We look for the crystal among 13 crystals that contain zirconium whose minimum direct gap is 6.109 eV, within 0.200 eV, and calculate the minimum direct gap of one candidate at a time with HSE06@PBE in GPAW. The crystal structures rest on a relaxation with PBE, carried out before the present calculations. For every candidate, the mean atomic mass is available beforehand and appears in the table below.

```
candidate    structure  mean atomic mass (u)
Rb2ZrF6          P-3m1                  41.8
Ba4SrZr5O15       Cmmm                  53.3
BaZrO3          I4/mcm                  55.3
ZrSi3O8           P3m1                  25.3
CaZrO3             R-3                  35.9
RbZr2InO6        I-42m                  47.9
ZrSiO4            P2/c                  30.6
ZrSiGe2O8           P3                  32.7
KYZr2O6         P4/mmm                  40.6
Zr2Pt2SiGe         R3m                 112.2
Zr3HfS8          P-43m                  59.1
ZrSi5N8            I-4                  24.6
Sr3ZrSn2O9        Cmmm                  49.0
```

Among crystals that contain zirconium, a higher mean atomic mass mostly goes with a smaller minimum direct gap, as earlier results show. The search uses this to pick candidates.

The search starts with RbZr2InO6, whose minimum direct gap comes out at 3.129 eV. Too low, so we pick a crystal with a lower mean atomic mass. The choice is ZrSi3O8, at 25.3 u, which gives 6.168 eV. With this result, the search has found the crystal it looks for.